**Screening of crystals of space group P422 that contain oxygen with respect to volume per atom**

The aim was to find which of 10 crystals of space group P422 that contain oxygen has a volume per atom of 9.86 Å³ to within 0.02 Å³. Candidates were calculated one after another with UPET at the PET-OMat-S level.

The table below summarizes the mean atomic mass of the candidates, which was known prior to the search.

| candidate | mean atomic mass (u) |
|---|---|
| HfTi2RuO8 | 41.94 |
| HfTi2GeO8 | 39.57 |
| HfTi2VO8 | 37.76 |
| ZrHfGe2O8 | 45.25 |
| ZrHfSi2O8 | 37.82 |
| HfTi2NbO8 | 41.26 |
| ZrHfTi2O8 | 41.12 |
| HfTi2MoO8 | 41.51 |
| ZrHfV2O8 | 41.63 |
| ZrHfSn2O8 | 52.93 |

Candidates were selected with the help of earlier results for crystals of space group P422 that contain oxygen, which show that a higher mean atomic mass mostly coincides with a larger volume per atom.

The calculation for ZrHfSn2O8, chosen as the first candidate, yielded 11.50 Å³. The value being above the target, the next candidate was ZrHfSi2O8, which has a lower mean atomic mass (37.82 u). It gave 9.87 Å³. This crystal matches the target of 9.86 Å³ within the tolerance and was accordingly taken as the result of the search.